**Finding the share of W replaced by Ta that gives WS2 (single layer) the wanted mean nearest-neighbour distance**

The task here is to find the share of W replaced by Ta at which WS2 (single layer) has a mean nearest-neighbour distance of 2.4095 Å, allowing 0.0030 Å either way. The calculations use PBEsol in GPAW 26.7.0. The settings at which I am able to carry out runs are 0, 33.3, 66.7 and 100 %.

The first run, at 0 %, gives 2.3997 Å.

My first run used a setting at the end of the range, and its value came out too low. Only settings on one side remain, so I try 33.3 % next, which gives 2.4087 Å. This result lies within the tolerance of the target value, so no further run is needed.